## Films that contain magnesium: finding a match for a target band gap

Goal: find, among 16 films that contain magnesium, a crystal with a band gap of 3.2 eV, within 0.1 eV. We run PBE in the unnamed plane-wave code on one candidate at a time. From earlier calculations we already know the mean nearest-neighbour distance for every candidate. The table lists them.

```
candidate,crystal structure,film,mean nearest-neighbour distance (Å)
MgZnO2(11-20),P3m1,4.9 Å,1.92
Mg2TiSiO6(0001),–,"9 Å, Si at the surface",1.80
MgCdSe2(11-20),R3m,6.5 Å,2.57
LiMgP(10-10),P-62m,11.3 Å,2.53
Mg2As2O7(110),C2/m,15.5 Å,1.76
MgZr3Hf2(11-20),–,"10 Å, Mg at the surface",3.08
BaSr2MgO4(11-20),–,"8 Å, Mg at the surface",2.19
SrMgO2(001),Pnma,11.4 Å,2.10
MgAlIn5(100),–,"12 Å, Mg at the surface",3.07
MgZnCd2S2O2(110),Amm2,5.2 Å,2.09
MgGeN2(11-20),P3m1,8.1 Å,1.87
MgZn3Se2S2(11-20),P3m1,4.0 Å,2.33
Mg4SiGe(101),P4/mmm,7.2 Å,2.72
MgZn2O3(11-20),P3m1,4.9 Å,1.91
Mg2Cu3Au(001),–,"13 Å, Mg at the surface",2.60
MgSe(110),rock salt,11.7 Å,2.63
```

So to pick the next candidate, we lean on what earlier results show for films that contain magnesium: those with a larger mean nearest-neighbour distance mostly have a smaller band gap. Starting with SrMgO2(001), the result is 2.7 eV. This is too low. A crystal with a smaller mean nearest-neighbour distance is next. This is MgZn2O3(11-20), with a mean nearest-neighbour distance of 1.91 Å. It gives 1.9 eV. So MgZn2O3(11-20) took us further from the target, even though mean nearest-neighbour distance said otherwise. Mean nearest-neighbour distance is only a rough guide, and the search continues. Since the result is below the target, we pick Mg2As2O7(110) with its smaller mean nearest-neighbour distance of 1.76 Å. That gives 3.3 eV. That matches the target of 3.2 eV within the tolerance, so this crystal is the one we wanted.